### Finding the share of Li replaced by K that gives Li2O (antifluorite) a target mean nearest-neighbour distance

This search looks for the share of Li replaced by K that brings the mean nearest-neighbour distance of Li2O (antifluorite) to 2.673 Å, to within 0.040 Å, using HSE06 calculations in the unnamed code. Calculations can be performed at 0, 12.5, 62.5, 87.5 and 100 % only.

At 62.5 %, the first run yields 2.549 Å. Too low, but a single run cannot show which way to move. The second run, at 0 %, yields 1.978 Å. A straight line through the last two runs reaches the target at about 76 %. The nearest available setting is 87.5 %, which gives 2.666 Å. That lies within the tolerance, which ends the search.

The complete sequence of runs, as performed, is given in the table that follows.

| share replaced (%) | mean nearest-neighbour distance (Å) |
|---|---|
| 62.5 | 2.549 |
| 0 | 1.978 |
| 87.5 | 2.666 |